**Finding the biaxial strain in the (0001) plane that gives MgZn2CdO4 (P3m1) a target volume per atom**

Our aim is a volume per atom of 13.01 Å³ for MgZn2CdO4 (P3m1), within 0.01 Å³. The setting to vary is the biaxial strain in the (0001) plane, and each run is an r2SCAN calculation in VASP 6.6.1. Runs can be done at 0, +0.75, +1.5 and +2.25 %, but not at any setting in between or beyond.

The search begins at +2.25 %, with a result of 13.18 Å³. The value we have is too high, and we know that stretching a crystal usually gives it more volume. That points us to +0.75 %. This run gives 13.01 Å³. That is close enough to the target of 13.01 Å³, so the search ends after two runs.